We're looking among 12 crystals of space group P3m1 for one with a minimum optical phonon frequency of 110.25 cm⁻¹, give or take 3.00 cm⁻¹. Each candidate is calculated with SevenNet-l3i5 in SevenNet, one after the other.

We can start from what earlier calculations tell us, namely the bulk modulus of each candidate:

| candidate | bulk modulus (GPa) |
|---|---|
| In3SbAs2 | 43.2 |
| Co3Ni2Pd5 | 188.7 |
| HfTi4NbN6 | 272.8 |
| Si2Sn3Pb3 | 40.3 |
| TiV4CN4 | 327.8 |
| Mg4TeSeS2 | 44.7 |
| K2Pb2CS | 17.7 |
| In2TlP3 | 50.5 |
| Al3Ga3SbAs5 | 58.8 |
| BeCu3O4 | 152.3 |
| Hf3Ti3Si2C4 | 176.0 |
| TiNb2CN2 | 263.9 |

Among crystals of space group P3m1, a higher bulk modulus has mostly gone with a higher minimum optical phonon frequency in earlier results, so we can use the bulk modulus as a guide.

First we calculate TiNb2CN2. The result is 103.25 cm⁻¹. The value is below the target, so we move to HfTi4NbN6, with its higher bulk modulus of 272.8 GPa. It gives 77.89 cm⁻¹. Against what the rule of thumb suggests, HfTi4NbN6 takes us further from the target, which shows the bulk modulus isn't the whole story. Since that's too low, we look for a higher bulk modulus. For TiV4CN4 the bulk modulus is 327.8 GPa, and the result is 108.35 cm⁻¹. This is close enough to the target of 110.25 cm⁻¹, so the search can stop with this crystal.